## Finding the thickness of a film with (010) faces that gives Ba3Al2Si2 (Immm) the desired density of states near the Fermi level

At which thickness of a film with (010) faces does the density of states near the Fermi level of Ba3Al2Si2 (Immm) come to 0.771 states/eV per atom, within 0.020 states/eV per atom? The question was answered with PBEsol calculations carried out in GPAW. Runs are available at 5, 7.5, 10 and 12.5 Å and at no other settings, which means the setting in question can only be one of these.

A first calculation at 12.5 Å yields 0.697 states/eV per atom. The first run sat at one end of the available settings, and its value came out too low. That left settings on one side only, so the search moved to 10 Å, which gave 0.704 states/eV per atom. Continuing in the same direction, the next run at 7.5 Å gives 0.760 states/eV per atom. The result is within the tolerance of the target, which concludes the search.